# Which of the crystals of space group Cm has the wanted mean nearest-neighbour distance?

This example searches 15 crystals of space group Cm for a mean nearest-neighbour distance of 2.4398 Å, within 0.0300 Å. Using the unnamed code with r2SCAN, we calculate the candidates one by one. We start from the mean atomic mass, which is known for all candidates. It is listed here:

<table>
<tr><th>candidate</th><th>mean atomic mass (u)</th></tr>
<tr><td>VW2Si3Ge3</td><td>80</td></tr>
<tr><td>Y2SiGeO7</td><td>36</td></tr>
<tr><td>Al3Ga3Sb2As4</td><td>69</td></tr>
<tr><td>Ga4SbAs2P</td><td>73</td></tr>
<tr><td>GeSn2TeSe3</td><td>96</td></tr>
<tr><td>NbAl2SbO8</td><td>33</td></tr>
<tr><td>Al2In2PN3</td><td>45</td></tr>
<tr><td>Al2GaBSb2As2</td><td>66</td></tr>
<tr><td>Al4SbAs3</td><td>57</td></tr>
<tr><td>SiSn6C5</td><td>67</td></tr>
<tr><td>Ta3Nb3C2N4</td><td>75</td></tr>
<tr><td>Zr4Hf2C3N3</td><td>67</td></tr>
<tr><td>AlGa4Sb3As2</td><td>82</td></tr>
<tr><td>Zn4Cd2Te3S3</td><td>80</td></tr>
<tr><td>SiGe2Pb</td><td>95</td></tr>
</table>

Earlier results for crystals of space group Cm show that those with a higher mean atomic mass mostly have a larger mean nearest-neighbour distance, and this guides the choice of candidates. First we calculate NbAl2SbO8 and obtain 1.8550 Å. That is too low, so the next candidate should have a higher mean atomic mass: Ga4SbAs2P, at 73 u. It gives 2.4289 Å. With this result the search ends: this crystal is the one that was looked for.